How the energy above the undeformed crystal of BN (wurtzite) depends on uniaxial strain along x

The target is an energy above the undeformed crystal of 2.9 meV/atom for BN (wurtzite), within 0.7 meV/atom. I varied the uniaxial strain along x and calculated each setting with LDA in the unnamed code. Any run would have to use one of +0.6, +1.2, +1.8, +2.4 and +3 %.

I started at +0.6 %. That gives 0.6 meV/atom.
The current value is too low. The relevant fact here is that the energy rises as the crystal is deformed further. Following it, the next setting is +1.2 %. That run gives 2.5 meV/atom.
That result meets the target within the tolerance. No further runs are needed.